Finding the biaxial strain in the (0001) plane that gives NbWS4 (P-6m2) the desired volume per atom

The aim here is to find the biaxial strain in the (0001) plane at which the volume per atom of NbWS4 (P-6m2) reaches 18.13 Å³ within 0.07 Å³, using PBE+D3(BJ) calculations in GPAW 26.7.0. Runs are available at 0, +1, +2 and +3 % and at no other settings, which means the setting in question can only be one of these.

At +1 %, the first value obtained is 18.31 Å³. It is known that stretching a crystal usually gives it more volume. With the current value too high, this pointed the search toward 0 %, and the run there gave 17.98 Å³. The settings 0 % and +1 % sit next to each other and their results enclose 18.13 Å³, but both fall outside the tolerance. Of the two, 0 % comes closest, at 17.98 Å³. A straight line drawn between the results meets the target at roughly +0.5 %.